## Finding the biaxial strain in the (001) plane that gives HfCoWSi2 (I-4m2) a target net spin moment per atom

The net spin moment per atom of HfCoWSi2 (I-4m2) depends on the biaxial strain in the (001) plane, and PBEsol runs in GPAW are used to find where it reaches 0.119 μB, within 0.006 μB. The set of permitted settings is limited to -1.5, 0, +1.5 and +3 %.

A first calculation at 0 % gives 0.198 μB. Too high, but a single run cannot show which way to move. The second run, at +3 %, yields 0.122 μB. The target of 0.119 μB is met within the tolerance after two runs.